A target volume per atom sought across crystals that contain zinc

The question considered is which of 14 crystals that contain zinc reaches a volume per atom of 15.1 Å³, with a tolerance of 0.7 Å³. The volume per atom is computed candidate by candidate, with AM05 in SIESTA.

The mean atomic mass, known for all candidates, is given in the table below.

| candidate | mean atomic mass (u) |
|---|---|
| Ca3ZnO4 (Pm-3m) | 31.20 |
| Mg4ZnHgO6 (P-3m1) | 38.27 |
| ZnO (zinc blende) | 40.69 |
| La6ZnInC2 (P4/mmm) | 103.77 |
| MgZnO2 (R-3m) | 30.42 |
| SrZn2Sb2 (P-3m1) | 92.38 |
| TiZn (CsCl type) | 56.62 |
| ZnAl4CdO8 (F-43m) | 29.55 |
| ZnO2 (Pa-3) | 32.46 |
| ZnGeN2 (R3m) | 41.51 |
| MgZn2O3 (C222_1) | 33.84 |
| TiTaZnSi (Fmmm) | 80.57 |
| MgZn3O4 (P3m1) | 35.56 |
| TiZn2Pd (Heusler) | 71.26 |

The search draws on a tendency seen in earlier results for crystals that contain zinc, where those with a higher mean atomic mass mostly also have a larger volume per atom.

The first candidate is MgZn3O4, with a volume per atom of 12.0 Å³. Since the result is below target, TiZn is chosen for its higher mean atomic mass of 56.62 u. It gives 14.8 Å³. With this result the target of 15.1 Å³ is met within the tolerance, and this crystal is therefore the answer.